The aim is to find, among 15 crystals that contain tellurium, one with a density of 4.184 g/cm³, within 0.100 g/cm³. Candidates are calculated one after the other with PBE in VASP 6.6.1.

Known beforehand for all candidates is the mean atomic mass, given here:

```
candidate          mean atomic mass (u)
RbP3Te2 (P3m1)                     72.3
Ge2TeO4 (P-4m2)                    48.1
Mg3ZnTe4 (P1)                      81.1
SrAl2Te3 (P6/mmm)                  87.4
NbVTe4 (Cmmm)                     109.0
Hf4Te (Pm-3m)                     168.3
ScInTeSe (P4/mmm)                  91.6
CdTe (P6_3/mmc)                   120.0
PdTe5 (P-43m)                     124.1
MoTe5 (P4/mmm)                    122.3
As4Te3 (Im-3m)                     97.5
Zn3BeTe4 (Pmn2_1)                  89.4
Sn2Te3Se (P-6m2)                  116.5
PdSbTe (P4/nmm)                   118.6
CdTe (Cmcm)                       120.0
```

Among crystals that contain tellurium, a higher mean atomic mass has mostly gone with a higher density in earlier results. The search uses this as a guide.

The first candidate is Zn3BeTe4. Its density comes out as 5.375 g/cm³. The result exceeds the target. Next comes RbP3Te2, whose mean atomic mass is lower at 72.3 u. Result: 4.243 g/cm³. The search ends with this crystal.